Using GPAW with PBEsol, we calculate the minimum direct gap of 11 crystals that contain lutetium, one at a time, looking for a value of 3.95 eV within 0.10 eV. Structural relaxation was done beforehand, with PBE. Each candidate is listed below together with its mean atomic mass, which is known in advance.

| candidate | structure | mean atomic mass (u) |
|---|---|---|
| LuYIn2O6 | I-42m | 59 |
| La2LuScO6 | Pm | 59 |
| LuYTa2O8 | P2 | 63 |
| LuScAl2O6 | P-3m1 | 37 |
| LaLuO3 | cubic perovskite | 72 |
| LuTaN2F2 | P-4m2 | 70 |
| LaLuY2O6 | Cm | 59 |
| LuAl2BiO6 | R3 | 53 |
| LaLuAl2O6 | R32 | 46 |
| LuNbO4 | P2/c | 55 |
| LaLuO3 | P-3m1 | 72 |

In earlier results for crystals that contain lutetium, crystals with a higher mean atomic mass have usually had a smaller minimum direct gap. The search makes use of this trend. Our first candidate, LuYIn2O6, gives 1.74 eV. Since the value is too low, we try LuScAl2O6, whose mean atomic mass is lower at 37 u. The result is 3.99 eV. That is within the tolerance, so the search ends here after two runs.